## Which of the crystals of space group Pmm2 that contain oxygen has the wanted effective electron mass?

This search looks among 12 crystals of space group Pmm2 that contain oxygen for an effective electron mass of 0.897 mₑ within 0.020 mₑ. Candidates are taken one by one, and each is calculated with LDA in VASP. The table below gives the minimum direct gap for each candidate, taken from earlier calculations.

| candidate | minimum direct gap (eV) |
|---|---|
| KLaTi2O6 | 2.0 |
| NaLiTa2O6 | 2.2 |
| KTi2BiO6 | 2.7 |
| BaSrHfTiO6 | 2.5 |
| BaSrTiSnO6 | 3.1 |
| ZrHf3O8 | 4.4 |
| Zr2SnPbO6 | 1.7 |
| KLaHf2O6 | 3.6 |
| ZrSnPb2O6 | 2.5 |
| KLiTa2O6 | 2.2 |
| RbLiTa2O6 | 2.2 |
| LiLaSn2O6 | 2.3 |

For crystals of space group Pmm2 that contain oxygen, earlier results suggest that the effective electron mass is mostly larger where the minimum direct gap is larger. We use this as a guide. First, KLaTi2O6 is calculated, with a result of 0.579 mₑ. The result is too low. Going to a larger minimum direct gap leads us to BaSrTiSnO6 (minimum direct gap 3.1 eV), with a result of 0.611 mₑ. The value is too low. ZrHf3O8, whose minimum direct gap is larger at 4.4 eV, comes next and gives 0.893 mₑ. The result is within the tolerance, so this is the crystal we were looking for.